This section describes a search for the share of Ge replaced by Si at which the calculated band gap of In2Ge2O7 (Fd-3m) equals 4.081 eV within 0.040 eV. All runs used r2SCAN0 as implemented in the unnamed plane-wave code. The structures employed here were taken from earlier relaxations performed with PBE. Runs are available at 0, 25, 50, 75 and 100 % and at no other settings.

We began at 25 %, which yields 3.882 eV.
As the result lies below the target and one point alone does not show which way to proceed, we tried 50 % next, obtaining 4.090 eV.
With the target of 4.081 eV now matched within the tolerance, the search ends after two runs.